We look for a mean nearest-neighbour distance of 1.8771 Å, within 0.0300 Å, among 9 crystals of space group Pm. Each candidate is calculated separately. The method is LDA, the program VASP. The known values of the mean atomic mass are these:

| candidate | mean atomic mass (u) |
|---|---|
| HfMoO5 | 50.63 |
| GaIn5As6 | 91.11 |
| Na2H2SeO | 23.83 |
| ZrHfTi2O8 | 41.12 |
| Y2ScGaN4 | 43.56 |
| Mn3PdIrMo3 | 93.91 |
| HfTi3Si4 | 54.30 |
| AlInAsP | 61.92 |
| Ge2TeS | 76.23 |

Earlier results hold a useful hint for crystals of space group Pm. Those with a higher mean atomic mass tend to have a larger mean nearest-neighbour distance. So the mean atomic mass guides the search.

Our first choice is GaIn5As6. The calculated mean nearest-neighbour distance is 2.5510 Å.

This is too high. So we pick a crystal with a lower mean atomic mass: HfMoO5, with 50.63 u. It gives 1.8650 Å.

This crystal meets the target of 1.8771 Å. The search ends after two runs.